Strain along [001] under uniaxial stress needed to reach a target mean nearest-neighbour distance in Sc2MnSe4 (spinel)

We look for the strain along [001] under uniaxial stress at which the mean nearest-neighbour distance of Sc2MnSe4 (spinel) equals 2.5279 Å, allowing a tolerance of 0.0004 Å. The answer comes from calculations with PBEsol in Quantum ESPRESSO 7.5. The data set covers the settings -4.5, -3, -1.5 and 0 % and no others.

Run one is made at 0 %. It gives 2.5348 Å.

The value so far is too high. Since stretching a crystal usually moves its atoms apart, the next setting to try is -3 %, which gives 2.5277 Å.

That result is close enough to the target of 2.5279 Å, and no further runs are needed.